Crystals of space group P4/nbm: looking for a chosen lattice parameter a

Here the task is to find, among 10 crystals of space group P4/nbm, a crystal whose lattice parameter a is 6.68 Å, with a tolerance of 0.06 Å. Each candidate is calculated separately with PBE, running VASP.

What I have to start with is the mean atomic mass of each candidate, listed below.

```
candidate  mean atomic mass (u)
NiBi4                       179
ZrHfSe4                      98
Tb2Ga12Ni                    81
Er2Ga12Ni                    82
Pr2Ga12Ni                    78
ZrTiSe4                      76
Nd2Ga12Ni                    79
LaAl2BiO6                    50
ZrTiO4                       34
SiCO4                        17
```

Within crystals of space group P4/nbm, earlier results point to a trend: the mean atomic mass and the lattice parameter a mostly increase together. I choose the next candidate with this in mind.

My first choice is Tb2Ga12Ni, with a result of 6.01 Å.

The value falls short, so I look for a higher mean atomic mass and pick ZrHfSe4, at 98 u. Its result is 6.66 Å.

This is close enough to the target of 6.68 Å, so I stop here with this crystal after two runs.